Calculations with PBEsol in Quantum ESPRESSO 7.5 are used to find a share of Al replaced by In for AlSb (zinc blende). At that setting, the lattice parameter a should equal 6.41 Å within 0.02 Å. Only the settings 0, 25, 50, 75 and 100 % can be computed. Values between them are not available.

At 50 %, the starting point, the value is 6.33 Å.

So far the value is too low. To learn which way to go, we calculate at 75 % as well. This gives 6.42 Å.

This lies within the tolerance of the target, so the search ends.